### Finding a target minimum direct gap among crystals that contain tellurium

The aim was to find which of 8 crystals that contain tellurium had a minimum direct gap of 0.484 eV, within 0.010 eV. The minimum direct gap was calculated for one candidate at a time with revPBE in PySCF. Relaxed structures were taken from prior PBE calculations. The mean atomic mass of every candidate was already known and is listed below.

```
candidate  structure  mean atomic mass (u)
Cd5TeSe4       I-4m2                 100.6
Ag6TeSCl2         C2                  87.8
Ca4TeCI2        C2/m                  69.2
CdTe        wurtzite                 120.0
Ag6TeSBr2         C2                  96.7
GeSnTe2           Pm                 111.6
Ge2TeS            Cm                  76.2
Ag6TeSI2          C2                 106.1
```

For crystals that contain tellurium, earlier results indicated that the minimum direct gap is mostly smaller where the mean atomic mass is higher. This was used to pick candidates.

The search began with Ag6TeSBr2, whose minimum direct gap came out as 0.522 eV.

Being too high, this pointed to a crystal with a higher mean atomic mass. The choice was Cd5TeSe4, with 100.6 u, and it gave 0.482 eV.

This crystal met the target of 0.484 eV and was therefore the one sought.